Our task is to find the shear strain between [0001] and [1-100] at which ZrRuN2 (R-3m) has a maximum zone-centre phonon frequency without LO shift of 612 cm⁻¹, within 2 cm⁻¹. Calculations with PBEsol, run in Quantum ESPRESSO, will answer it. Only the settings 0, +1.2, +2.4 and +3.6 % are open to calculation, and no values in between can be tried.

The first run, at +3.6 %, gives 641 cm⁻¹. Starting at an end of the range gave a value that was too high. That leaves a single direction to search in, and the next choice is +2.4 %. It yields 626 cm⁻¹. A linear estimate from the last two runs puts the target near +1.3 %. The nearest setting we can use is +1.2 %, and it gives 611 cm⁻¹. This result lies within the tolerance, which completes the search.

The table below lists all runs described above, in the order in which they were carried out.

```json
[
  {"strain (%)": 3.6, "max. phonon at Γ, no LO shift (cm⁻¹)": 641},
  {"strain (%)": 2.4, "max. phonon at Γ, no LO shift (cm⁻¹)": 626},
  {"strain (%)": 1.2, "max. phonon at Γ, no LO shift (cm⁻¹)": 611}
]
```